# A search over the biaxial strain in the (0001) plane for the volume per atom of ScAuO2 (P6_3/mmc)

The target is a volume per atom of 14.297 Å³ for ScAuO2 (P6_3/mmc), with a tolerance of 0.020 Å³, and the setting to be varied is the biaxial strain in the (0001) plane. The calculations are done with PET-OMat-S in UPET. It should be kept in mind that the runs are restricted to the settings -1, -0.5, 0, +0.5 and +1 %.

As a starting point, a run at -0.5 % yields 14.097 Å³. So far the value is too low. Since stretching a crystal usually gives it more volume, the next setting should lie on the side that corrects this, and +0.5 % was chosen. It gave 14.294 Å³. With this result the target of 14.297 Å³ is met within the tolerance, and the search ends.